## Looking for the right density among crystals of space group P4/mmm that contain oxygen

Out of 11 crystals of space group P4/mmm that contain oxygen, which one comes to a density of 6.136 g/cm³, within 0.200 g/cm³? We check the candidates one after another with MACE-MPA-0 in MACE. The mean atomic mass of every candidate is already known:

| candidate | mean atomic mass (u) |
|---|---|
| HfRuPb2O6 | 79 |
| AlAgSn2O6 | 47 |
| Ba2ZrRuO6 | 56 |
| Ba2TaIrO6 | 74 |
| W2SeO9 | 49 |
| Mg2ZnSnO4 | 37 |
| Sr2TiTaO6 | 50 |
| LiMg6MnO8 | 21 |
| KScZr2O6 | 36 |
| Ba2ScSbO6 | 54 |
| Ti2NbPbO6 | 49 |

Earlier results for crystals of space group P4/mmm that contain oxygen offer a useful guide: those with a higher mean atomic mass mostly have a higher density as well.

First up is Sr2TiTaO6, and its density is 6.418 g/cm³.

The result is above the target, so we turn to a crystal with a lower mean atomic mass, namely AlAgSn2O6 (47 u), which gives 6.074 g/cm³.

That settles it: this crystal is the one we were after.